Exercise: find the biaxial strain in the (001) plane for which the volume per atom of GaBP2 (P-4m2) equals 15.67 Å³ to within 0.03 Å³. We use PBEsol, as implemented in VASP. Only the settings 0, +1, +2 and +3 % are available for the calculations.

A first calculation at 0 % yields 15.47 Å³. The value so far is too low. We know that stretching a crystal usually gives it more volume. This tells us which side to search. The next setting is +2 %, and it gives 15.89 Å³. A linear estimate from the last two runs gives about +1.0 %. The nearest setting we can use is +1 %. There the value is 15.68 Å³. The tolerance is met. The search took three runs.